The goal is the biaxial strain in the (10-10) plane that brings the in-plane stress of In6As5N (P31m) to -0.53 GPa, within 0.10 GPa. We calculate with r2SCAN in the unnamed code. Runs exist only at the following settings: -1, -0.5, +0.5 and +1 %.

The first run, at +1 %, gives 1.18 GPa. The current value is too high, and more stretching needs more tensile stress. The search therefore continues with +0.5 %, where it finds 0.57 GPa. The last two runs, joined by a straight line, point to about -0.40 %. The closest available setting, -0.5 %, gives -0.57 GPa. This value falls within the tolerance of the target, so the search ends here after three runs.